## Picking out a crystal of wanted maximum zone-centre phonon frequency without LO shift from crystals that contain nickel

Target: a maximum zone-centre phonon frequency without LO shift of 3601.7 cm⁻¹, within 20.0 cm⁻¹, from a pool of 11 crystals that contain nickel. Each run covers one candidate, using rev-vdW-DF2 in VASP. Below, each candidate is listed with its mean nearest-neighbour distance from earlier calculations.

| candidate | structure | mean nearest-neighbour distance (Å) |
|---|---|---|
| CoNi | P4/mmm | 2.438 |
| NiBr2 | CdI2 type | 2.533 |
| NiPbCl4 | C2/m | 2.501 |
| NiCl2 | CdI2 type | 2.385 |
| NiTe2 | CdI2 type | 2.591 |
| NiO2 | CdI2 type | 1.877 |
| NiI2 | R-3m | 2.721 |
| NiO | P4/nmm | 1.902 |
| NiI2 | CdI2 type | 2.721 |
| NiH2O2 | P-3m1 | 1.198 |
| NiPd3 | Cu3Au type | 2.704 |

The choice is guided by earlier results for crystals that contain nickel: where the mean nearest-neighbour distance is larger, the maximum zone-centre phonon frequency without LO shift is mostly lower. A first run on NiO2 yields 633.5 cm⁻¹. Too low. Moving to a smaller mean nearest-neighbour distance, we try NiH2O2 (1.198 Å) and get 3595.6 cm⁻¹. With this result, the crystal that was looked for is found after two runs.